B2PN (Cm): adjusting share of P replaced by As to reach a chosen volume per atom

Using GFN1-xTB in tblite, we look for the share of P replaced by As at which the volume per atom of B2PN (Cm) comes to 9.243 Å³, with a tolerance of 0.030 Å³. For this question, the available settings are 0, 33.3, 66.7 and 100 %, and we cannot compute any values in between.

At 0 %, our first run yields 8.817 Å³. I start at one end of the range, and the result falls short. This leaves settings on one side only. With 66.7 %, the value becomes 9.263 Å³. The result falls within the tolerance, so no further run is needed. Interpolation between the runs places the exact value of 9.243 Å³ at about 63.7 %.